We want the pressure at which the Fermi velocity of ZrMoSiGe (Pmmm) comes to 6.041 ×10⁵ m/s, give or take 0.020 ×10⁵ m/s, and we are finding it with rSCAN in VASP. All geometries come from an earlier relaxation with r2SCAN. The available settings are 0, 3, 6 and 12 GPa, and nothing in between can be run.

Starting from 0 GPa, we get 5.705 ×10⁵ m/s. A value that is too low from the very end of the range narrows things down to one side. Our next run therefore used 3 GPa, and it returned 5.789 ×10⁵ m/s. From the last two points, a straight line hits the target at roughly 12.0 GPa. The closest setting on offer is 12 GPa, with a result of 6.036 ×10⁵ m/s. With that inside the tolerance, we can stop. The search used three runs altogether.